At which biaxial strain in the (0001) plane does the volume per atom of Mg2SiSnO6 (R3) reach 10.535 Å³, within 0.030 Å³? Calculations with PBE in the unnamed plane-wave code answer this. Each candidate setting must come from this list: -1.5, 0, +1.5 and +3 %.

At 0 %, the calculation returns 10.306 Å³. So far the result is too low, and physics points the way: stretching a crystal usually gives it more volume. The search therefore tries +3 % and obtains 10.767 Å³. Drawing a straight line through the two latest points puts the target near +1.5 %. At +1.5 %, the nearest setting we can use, the value is 10.530 Å³. That meets the target of 10.535 Å³ within the tolerance, so no further runs are needed.